**Setting the maximum zone-centre phonon frequency without LO shift of ScAl3N4 (Pm-3m) through the pressure**

Runs with PBE in the unnamed plane-wave code are to find the pressure at which the maximum zone-centre phonon frequency without LO shift of ScAl3N4 (Pm-3m) is 737.9 cm⁻¹, within 2.0 cm⁻¹. Runs are possible only at 0, 4, 8 and 12 GPa.

The first setting, 0 GPa, gives 687.0 cm⁻¹. Value too low at the extreme setting of the first run. That leaves settings on one side only. Next: 4 GPa, giving 704.3 cm⁻¹. A straight line through the last two runs reaches the target near 11.8 GPa. The nearest available setting is 12 GPa, which gives 736.6 cm⁻¹. That meets the target of 737.9 cm⁻¹ within tolerance after three runs. Search complete.